We look for the pressure that brings the volume per atom of Mg2Pb (antifluorite) to 24.7 Å³, allowing a deviation of 0.1 Å³. The runs are PET-OMAD-S calculations carried out in UPET 0.3.1. Here the available settings are 0, 1.5, 3 and 4.5 GPa, and results exist for no others.

We begin at 0 GPa and obtain 26.5 Å³. As the value we have is too high, we use the fact that pressure lowers the volume per atom to decide where to go next. This points to 1.5 GPa, for which the calculation gives 25.6 Å³. Taking the last two runs as points on a straight line puts the target at roughly 3.0 GPa. Running at 3 GPa, as near to that as the settings allow, gives 24.7 Å³. The result agrees with 24.7 Å³ to within the tolerance, and no further runs are needed.

For reference, all of these runs are collected in the following table in the order they were made.

| pressure (GPa) | volume per atom (Å³) |
|---|---|
| 0 | 26.5 |
| 1.5 | 25.6 |
| 3 | 24.7 |